Our goal is a crystal with a longitudinal speed of sound of 4.61 km/s, allowing 0.10 km/s either way. There are 13 crystals of the Cu3Au type to choose from, and each calculation, done with PBEsol in the unnamed code, covers one of them. Earlier calculations give the mean nearest-neighbour distance for each candidate, as listed here.

\begin{tabular}{lr}
\hline
candidate & mean nearest-neighbour distance (Å) \\
\hline
Rh3Mo & 2.69 \\
YAl3 & 2.99 \\
LaIn3 & 3.33 \\
ThSc3 & 3.29 \\
LiAl3 & 2.83 \\
NiPt3 & 2.70 \\
InPd3 & 2.81 \\
InPt3 & 2.82 \\
NbRh3 & 2.72 \\
LiCd3 & 3.01 \\
LuIn3 & 3.20 \\
Fe3Au & 2.62 \\
FeCo3 & 2.47 \\
\hline
\end{tabular}

Earlier results for crystals of the Cu3Au type show that those with a larger mean nearest-neighbour distance mostly have a lower longitudinal speed of sound. We use this to guide the choice.

1. First up is ThSc3, with a result of 4.04 km/s.
2. Being below the target, the result points to a smaller mean nearest-neighbour distance. For LuIn3 (mean nearest-neighbour distance 3.20 Å), the calculation gave 3.29 km/s.
3. Contrary to what we expected, LuIn3 is further from the target. Clearly, more than the mean nearest-neighbour distance matters. Since the result is too low, LiCd3 comes next. Its mean nearest-neighbour distance of 3.01 Å is smaller. The calculation gives 3.11 km/s.
4. The result for LiCd3 moved away from the target, against the rule of thumb. So the mean nearest-neighbour distance is not all that counts here. Being below the target, the result points to a smaller mean nearest-neighbour distance. For NiPt3 (mean nearest-neighbour distance 2.70 Å), the calculation gave 4.59 km/s.

The result is close enough, so the search can stop here with this crystal.